## Share of Na replaced by K as a handle on the lattice parameter a of NaMgSb (P4/nmm)

At which share of Na replaced by K does the lattice parameter a of NaMgSb (P4/nmm) reach 4.77 Å, to within 0.01 Å? We answer this with PET-OMAD-S calculations in UPET. The set of possible settings is limited to 0, 25, 75 and 100 %.

The search begins with a run at 75 %, which gives 4.73 Å.

The result lies too low. A single run shows no direction, so we add one at 0 %, giving 4.61 Å.

A linear estimate from the last two runs puts the target near 100 %. We run at 100 %, the closest setting available, and get 4.77 Å.

This is within the tolerance, so the search ends here.